Target: a transverse speed of sound of 1.625 km/s, tolerance 0.100 km/s, among 12 crystals of space group Cm. The calculations use PET-OMAD-S in UPET and treat one candidate at a time.

The table lists the mean nearest-neighbour distance of every candidate, taken from earlier calculations.

```
candidate	mean nearest-neighbour distance (Å)
TaNbWMoAs8	2.56
Ta5SbAs3	2.66
Cd5SeS4	2.53
ZnCd3TeSe2S	2.49
Ti3Mo3Si5	2.44
Al2Ga3InN6	1.93
Ga2In4Sb3As3	2.62
Hg2SeS	2.57
Si3Ge5SnPb	2.45
AlB3N4	1.60
Nb3V3CN5	2.09
Cd3HgS4	2.52
```

The choice follows a trend seen in earlier results for crystals of space group Cm. Those with a larger mean nearest-neighbour distance mostly have a lower transverse speed of sound.

For ZnCd3TeSe2S, the first candidate, the calculation gives 1.764 km/s.

The value is too high. Next comes Cd3HgS4, with a larger mean nearest-neighbour distance of 2.52 Å, and it gives 1.682 km/s.

The value falls within the tolerance, which makes this the crystal the search looks for.